I search for the biaxial strain in the (110) plane that brings the isotopically pure lattice thermal conductivity at 300 K of InP (zinc blende) to 75.9 W/(m K) ± 0.5 W/(m K), calculating with r2SCAN in VASP. Runs are available at -2.25, -1.5, -0.75 and 0 % and at no other settings.

I start at 0 % and obtain 78.9 W/(m K). My first run used the setting at one end of the range, and its result came out too high. That leaves only settings on one side, so I ran -1.5 % next, which gives 74.8 W/(m K).

Drawing a straight line through the last two results puts the target near -1.10 %. At -0.75 %, the nearest setting, I obtain 77.5 W/(m K). I found no setting that works. The target of 75.9 W/(m K) lies between the results for -1.5 % and -0.75 %, which are neighbours in the list, yet both miss the tolerance. Closest: -1.5 %, with 74.8 W/(m K). Linear interpolation puts the target near -1.19 %.